# Screening of crystals with the spinel structure for a given lattice parameter a

From a set of 12 crystals with the spinel structure, a crystal with a lattice parameter a of 11.5896 Å, within 0.1000 Å, is to be found. For this, SevenNet-l3i5 calculations in SevenNet 0.13.0 are carried out on one candidate after another. The mean atomic mass is already known for each candidate and is listed in the following table.

| candidate | mean atomic mass (u) |
|---|---|
| V2CuSe4 | 68.8 |
| Ga2CdO4 | 45.1 |
| ZnGa2O4 | 38.4 |
| ZnIn2Se4 | 87.3 |
| Ga2CdSe4 | 81.1 |
| MnGa2O4 | 36.9 |
| MnRh2O4 | 46.4 |
| LiCu2F4 | 30.0 |
| Mn2NiSe4 | 69.2 |
| AlFe2O4 | 29.0 |
| Cu2SnO4 | 44.3 |
| Mn2ZnTe4 | 98.0 |

The choice of the next candidate is guided by earlier results for crystals with the spinel structure, in which a higher mean atomic mass is mostly accompanied by a larger lattice parameter a.

The first candidate is Ga2CdSe4, with a calculated lattice parameter a of 11.1012 Å.

The result lies below the target. Moving to a higher mean atomic mass, the next candidate is ZnIn2Se4 (87.3 u), which gives 11.3097 Å.

Joining the last two results by a straight line places the target near a mean atomic mass of 95.6 u. Among the candidates left, Mn2ZnTe4 (98.0 u) is the closest, and its calculation yields 11.5353 Å.

The crystal thus meets the target of 11.5896 Å, and the search concludes.